I ask which of 17 crystals that contain zinc has a longitudinal speed of sound of 3.730 km/s, within 0.100 km/s, and calculate the longitudinal speed of sound for one candidate at a time with HSE06 in the unnamed code.

Earlier calculations give the following values of volume per atom for the candidates.

```
candidate              volume per atom (Å³)
Zn2AlAuTe4 (I-42m)                    29.50
NaZn2AlTe4 (I-42m)                    31.51
Zn2Si (antifluorite)                  17.19
Mg3ZnSi2 (Pn-3m)                      20.24
Y3Zn2Cu (P4/mmm)                      22.52
ZnSe (R3m)                            23.17
HfZn3Ga3 (R-3m)                       18.22
HfZn3Al3 (R-3m)                       18.32
ZnWN2 (P6_3/mmc)                       9.76
Y3ZnN (Pm-3m)                         21.75
Zn2SeO (P-4m2)                        16.63
Zn2CdCo6Si3 (Cmmm)                    11.35
HfZn3Al2Ga (C2/m)                     18.25
ZnTe (R3m)                            29.03
ZnO (wurtzite)                        11.94
ZnSiSbAs (I2_12_12_1)                 24.55
Zn2Ni6C (Fm-3m)                       10.54
```

Earlier results for crystals that contain zinc show that those with a larger volume per atom mostly have a lower longitudinal speed of sound, and I use this to guide the choice. I start with HfZn3Al3 and obtain 5.142 km/s. To bring the value down I take ZnTe, whose volume per atom of 29.03 Å³ is larger. It yields 3.790 km/s. The search is complete after two runs, since this is the crystal sought.